This memo describes a search for the biaxial strain in the (001) plane at which Ni2Cu3AgSn2 (Pm) has a volume per atom of 14.3 Å³, with a tolerance of 0.1 Å³. The calculations use PBEsol in the unnamed code. Calculations are available only at the following settings: -1, 0, +1 and +2 %.

A first calculation at 0 % yields 14.0 Å³.

At this stage the result is too low. It is known that stretching a crystal usually gives it more volume. The search therefore moves to +2 %, where the value is 14.3 Å³. The result agrees with the target of 14.3 Å³ within the tolerance, so no further runs are needed.